Here is how I found the biaxial strain in the (0001) plane at which Mn2NiPdSb2 (R3m) has a volume per atom of 18.965 Å³, to within 0.030 Å³. All runs were done with MACE-MPA-0 in MACE. I should add that I can only run the calculations at -1, 0, +1 and +2 % and at nothing in between.

At 0 %, the first calculation came out at 18.738 Å³.

Since the value was too low and stretching a crystal usually gives it more volume, the sensible next step was +1 %. It gave 18.951 Å³.

Since this lies within the tolerance, the search was complete after two runs.